Below, the thickness of a film with (101) faces is varied for BeO (P4_2/mnm) until its minimum direct gap lies within 0.01 eV of 5.61 eV. The calculations were done in the unnamed code with PBEsol. Results can be looked up for the settings 4.6, 7, 9.3 and 11.6 Å, but not for any intermediate setting.

A first calculation at 9.3 Å yields 5.57 eV. That is too low, and one run alone does not show which way to go, so a second run is made at 11.6 Å. It gives 5.61 eV. This meets the target within the tolerance. In total the search took two runs.